Tuning the density of Ge2N2O (Imm2) by varying the share of Ge replaced by Si

The question was at which share of Ge replaced by Si Ge2N2O (Imm2) would have a density of 2.7 g/cm³, to within 0.1 g/cm³. Calculations with PBE in the unnamed code were used to answer it. The only settings at which runs could be carried out were 0, 25, 50, 75 and 100 %.

The first setting tried was 75 %, and the result was 3.2 g/cm³. The value was above the target. Since one run could not show the direction, a second run was made at 50 %, which gave 3.6 g/cm³.

The direction was wrong. A run on the other side, at 100 %, gave 2.7 g/cm³. As this was close enough to 2.7 g/cm³, the search was finished.

Every calculation mentioned so far is shown in the table below, listed in the order in which it was run.

\begin{tabular}{lr}
\hline
share replaced (\%) & density (g/cm³) \\
\hline
75 & 3.2 \\
50 & 3.6 \\
100 & 2.7 \\
\hline
\end{tabular}